The task is to find, among 14 crystals that contain tantalum, a crystal whose formation energy is 0.60 eV/atom, with a tolerance of 0.10 eV/atom. Each candidate is calculated in turn using PBE in VASP.

The mean atomic mass is already known for every candidate and is listed in the table below.

```
candidate             mean atomic mass (u)
TaSnPbC (Pmm2)                       129.7
Ta2MoSe8 (Cmmm)                       99.1
TaV6Sn6 (P6/mmm)                      92.2
TaCr6Ge4Sn2 (P6/mmm)                  78.5
NaTaH3O (P-1)                         37.2
Lu3TaO7 (Cmcm)                        74.4
LaTaO4 (I-4m2)                        64.0
Ba2TaSbO6 (R-3)                       67.3
NaTaO3 (Pnma)                         50.4
HfTaNb2Si4 (Pmm2)                     82.2
Ta3Nb4N7 (I4/mmm)                     72.3
HfTaVC3 (P3m1)                        74.4
Ta3Nb3Sb2 (Pmm2)                     133.1
TaV3N4 (R-3m)                         48.7
```

Among crystals that contain tantalum, a higher mean atomic mass has mostly gone together with a higher formation energy in earlier results, and this is used to choose among the candidates.

1. First, Ta2MoSe8 is calculated, giving −0.23 eV/atom.
2. The result is below the target. We therefore move to a higher mean atomic mass and take TaSnPbC (129.7 u), which gives 0.57 eV/atom.

This is the crystal that was sought, so the search stops after two runs.